Goal: among 13 crystals that contain rhenium, find one with a density of 6.605 g/cm³ within 0.100 g/cm³. Each candidate is calculated in turn with PBE+D3(BJ) using the unnamed plane-wave code. For guidance, the known mean atomic mass of each candidate appears in the following table.

```json
[
  {"candidate": "TiReWMoS8", "structure": "Pmm2", "mean atomic mass (u)": 64.2},
  {"candidate": "NbReSe2S2", "structure": "P-6m2", "mean atomic mass (u)": 83.5},
  {"candidate": "ReMoTe2S2", "structure": "P-6m2", "mean atomic mass (u)": 100.2},
  {"candidate": "ReWSe2S2", "structure": "P3m1", "mean atomic mass (u)": 98.7},
  {"candidate": "NbReSe2S2", "structure": "P3m1", "mean atomic mass (u)": 83.5},
  {"candidate": "ReSnSeS3", "structure": "P3m1", "mean atomic mass (u)": 80.0},
  {"candidate": "NbReS4", "structure": "P-6m2", "mean atomic mass (u)": 67.9},
  {"candidate": "Ti3ReS8", "structure": "Pmm2", "mean atomic mass (u)": 48.9},
  {"candidate": "ReWTe2S2", "structure": "P-6m2", "mean atomic mass (u)": 114.9},
  {"candidate": "ReMo4S10", "structure": "Cm", "mean atomic mass (u)": 59.4},
  {"candidate": "HfReSe2S2", "structure": "P3m1", "mean atomic mass (u)": 97.8},
  {"candidate": "Re3MoTe3Se2S3", "structure": "Cm", "mean atomic mass (u)": 107.6},
  {"candidate": "ReMoS4", "structure": "P-6m2", "mean atomic mass (u)": 68.4}
]
```

Guiding the choice is a trend from earlier results for crystals that contain rhenium: those with a higher mean atomic mass mostly have a higher density.

The first candidate is NbReS4, and its density comes out as 6.334 g/cm³. That is too low, so a crystal with a higher mean atomic mass is next: ReMoS4, whose mean atomic mass is 68.4 u. It gives 6.673 g/cm³. This crystal is the one sought, matching 6.605 g/cm³. The search ends after two runs.